To find the biaxial strain in the (001) plane giving SrTe (rock salt) a band gap of 2.165 eV (tolerance 0.005 eV), a series of r2SCAN calculations was run in VASP. Calculations are available only at the following settings: -1.6, -0.8, 0, +0.8 and +1.6 %.

The search starts at 0 %, with a result of 2.150 eV. This is below the target. Since one run does not show which direction to take, a second run is made at +1.6 %. It gives 2.198 eV.

A linear estimate from the last two points puts the target near +0.50 %. The run at +0.8 %, the closest available setting, gives 2.174 eV. Settings 0 % and +0.8 % are adjacent among those available, and the target of 2.165 eV lies between their results. Neither result is within the tolerance. The closest is that of +0.8 %, at 2.174 eV. Linear interpolation between the two results reaches 2.165 eV at about +0.50 %.

The runs described above are listed below in the order in which they were performed.

```
strain (%)  band gap (eV)
0                   2.150
1.6                 2.198
0.8                 2.174
```